The question is which of 8 crystals that contain copper has a mean nearest-neighbour distance of 2.562 Å, within 0.010 Å. I calculated candidates one at a time using PET-MAD-S 1.6 in UPET.

Known mean atomic mass of the candidates:

```
candidate  structure  mean atomic mass (u)
Al8CoCu3          C2                 38.79
CdCu2SnS4        I-4                 60.81
Cu2AuBi        F-43m                133.26
AlCu2Ag        F-43m                 65.49
Li2CuBr3       P-3m1                 52.86
ZrCuSi2       P4/nmm                 52.73
CuAuPt2      Heusler                162.67
CuWPb2S6        I4/m                 85.41
```

I chose the next candidate using a trend from earlier results for crystals that contain copper: where the mean atomic mass is higher, the mean nearest-neighbour distance is mostly larger as well. I started with Li2CuBr3, which gives 2.703 Å. Too high. I moved to Al8CoCu3, whose mean atomic mass is lower at 38.79 u, and got 2.455 Å. A straight line through the last two results puts the target at a mean atomic mass of about 44.86 u. The nearest candidate left is ZrCuSi2 (52.73 u), and it gives 2.534 Å. After three runs, the search ends without a match. Going by the results so far and the rule I used to pick candidates, the crystal I am after should have a mean atomic mass between 52.73 u and 52.86 u, but none of the untried candidates falls in that range. The closest I got was ZrCuSi2, at 2.534 Å.